### Finding a crystal with a target formation energy among crystals that contain titanium

The question is which of 16 crystals that contain titanium has a formation energy of -2.81 eV/atom, within 0.08 eV/atom. The formation energy is calculated for one candidate at a time with MACE-MPA-0+D3(BJ) in MACE 0.3.16. For each candidate we already have the volume per atom from earlier calculations:

| candidate | volume per atom (Å³) |
|---|---|
| ZrHfTiSiS8 (I-4) | 18.739 |
| ZrTi2GeO8 (Cm) | 12.143 |
| TiGe2O6 (C2) | 15.297 |
| RbTiCuN2 (P-4m2) | 16.472 |
| ZrTiO4 (Cmmm) | 11.792 |
| Ti3SnO8 (Immm) | 10.968 |
| HfTiSn2O8 (Imm2) | 11.982 |
| TiCl4 (P2/c) | 26.130 |
| KScTi2O6 (P4/mmm) | 11.350 |
| Zr2TiSiO8 (I-4m2) | 11.886 |
| Hf2TiSnO8 (P3m1) | 28.677 |
| Zr2TiSnPb4O12 (I4mm) | 14.107 |
| TiO2 (Pbcn) | 10.362 |
| TiAl2PbO6 (Imm2) | 10.373 |
| BaSc2TiO6 (R32) | 13.280 |
| TiSnPb2O6 (I4mm) | 13.179 |

In crystals that contain titanium, the volume per atom and formation energy have tended to move together in earlier results: a larger volume per atom mostly means a higher formation energy. That guides the search.

The first candidate, HfTiSn2O8, gives -2.67 eV/atom.

The value is above the target. A crystal with a smaller volume per atom is needed, so I took Ti3SnO8 (volume per atom of 10.968 Å³), and it gives -2.87 eV/atom.

This crystal matches the target within tolerance, which ends the search.